The aim was to find the biaxial strain in the (0001) plane at which the maximum zone-centre phonon frequency without LO shift of Al2O3 (R-3c) reached 729.7 cm⁻¹, within 2.0 cm⁻¹. Each run was a PBE calculation in the unnamed plane-wave code. Only -1.5, -0.75, 0, +0.75 and +1.5 % were available as settings for the runs.

A first run was made at 0 %, giving 718.1 cm⁻¹. Since the result was too low and a single run did not show the direction, +1.5 % was tried next. The value there was 697.6 cm⁻¹. From the last two runs, a linear estimate placed the target near -0.85 %. The closest setting that could be used was -0.75 %, where the value was 728.7 cm⁻¹. This met the target within the tolerance. In all, three runs were made.